Among 9 films that contain tantalum, the search is for a crystal with a surface energy of 0.790 J/m², within 0.100 J/m², and the candidates are taken one by one and calculated with PBE using SIESTA.

The mean nearest-neighbour distance of each candidate, known from earlier calculations, is listed in the following table.

| candidate | crystal structure | film | mean nearest-neighbour distance (Å) |
|---|---|---|---|
| Ta2NbGe6(001) | C222 | 20.4 Å | 2.65 |
| TaAl(110) | P4/mmm | 9.9 Å | 2.81 |
| TaW2(001) | Fmmm | 13.5 Å | 2.74 |
| TaNbAsP(100) | Imm2 | 10.2 Å | 2.51 |
| BaTa2O6(100) | Pbam | 9.1 Å | 2.01 |
| TaVN2(100) | Imm2 | 8.5 Å | 2.08 |
| TiTaNbC3(010) | Imm2 | 8.8 Å | 2.14 |
| TaWMo(100) | Fmm2 | 7.9 Å | 2.63 |
| TaAlO4(001) | C2/m | 18.6 Å | 1.88 |

Previous results for films that contain tantalum suggest a common trend: where the mean nearest-neighbour distance is larger, the surface energy is mostly higher as well, and the search draws on this.

The search begins with TaAl(110), whose surface energy comes out as 2.170 J/m². The result is too high, so a candidate with a smaller mean nearest-neighbour distance is needed, and TaNbAsP(100), at 2.51 Å, gives 2.385 J/m². Against the rule of thumb, TaNbAsP(100) takes the value further from the target, so the mean nearest-neighbour distance evidently does not decide the outcome on its own. The search goes on from here. With the value too high, the next choice is BaTa2O6(100), which has a smaller mean nearest-neighbour distance of 2.01 Å and gives 0.781 J/m². It follows that this is the crystal being looked for, found after three runs.